## Selection of a crystal with a target mean nearest-neighbour distance from crystals that contain indium

This section describes a search among 15 crystals that contain indium for a mean nearest-neighbour distance of 2.77 Å, with a tolerance of 0.03 Å. Calculations are performed with RPBE in SIESTA, one candidate at a time.

Before the search, the mean atomic mass of each candidate is already available, as shown in the following table.

| candidate | structure | mean atomic mass (u) |
|---|---|---|
| GaInSe2 | P4/mmm | 86 |
| AlInSbN | Pmm2 | 69 |
| In3As2P | Imm2 | 88 |
| InAlSb2 | Pmm2 | 96 |
| AlIn2As3 | P3m1 | 80 |
| In2O3 | R-3c | 56 |
| InCuPd | P3m1 | 95 |
| InAg | WC type | 111 |
| MgIn2S4 | spinel | 55 |
| In4AsN3 | P-43m | 72 |
| InNiAg | P6_3/mmc | 94 |
| AlGaIn2O6 | R3 | 42 |
| Mg3In3Ge2 | Pm | 70 |
| AlInP2 | R3m | 51 |
| Ca2InAuO4 | P4/mmm | 57 |

Earlier results for crystals that contain indium show that those with a higher mean atomic mass mostly have a larger mean nearest-neighbour distance. This is used to guide the choice of candidates.

For AlInP2, the first candidate, the calculated mean nearest-neighbour distance is 2.45 Å. A higher mean atomic mass is sought in the next candidate because the last result lies below the target. This leads to In4AsN3, with 72 u, which gives 2.32 Å. The calculation of In4AsN3 does not follow the rule of thumb, as the result moved away from the target. Other factors besides the mean atomic mass are thus involved, and the search continues. A higher mean atomic mass is sought in the next candidate because the last result lies below the target. This leads to InAlSb2, with 96 u, which gives 2.99 Å. Drawing a straight line through the last two points, the target should sit near a mean atomic mass of 88 u. In3As2P is nearest among those left, with 88 u, and comes out at 2.66 Å. A linear estimate from the last two results places the target near a mean atomic mass of 91 u. The closest remaining candidate is InNiAg, at 94 u, which yields 2.75 Å. Since 2.75 Å, obtained for InNiAg, is within the accepted tolerance, InNiAg is taken as the result of the search.